### ZrHf7Si8 (Pmmm): finding the pressure that gives the wanted volume per atom

At what pressure does the volume per atom of ZrHf7Si8 (Pmmm) come to 16.81 Å³ within 0.10 Å³? I determined this with PBEsol calculations in VASP. The available runs cover 0, 4, 8 and 16 GPa and nothing in between.

At 16 GPa the result is 15.33 Å³. At this point the value was too low, and it is known that pressure lowers the volume per atom. Following that, I tried 8 GPa, which gave 16.07 Å³. By a linear estimate from the last two runs, the target lies near 0.0 GPa. I run the closest available setting, 0 GPa, and get 17.05 Å³. The target sits between the values at 0 GPa and 8 GPa. At 4 GPa, in between, I get 16.54 Å³. The search ends without a match. The target, 16.81 Å³, falls between the results for the neighbouring settings 0 GPa and 4 GPa, and neither of them is close enough. I list 0 GPa as the nearest, with 17.05 Å³. Interpolating linearly between the two, I would expect the target at about 1.9 GPa.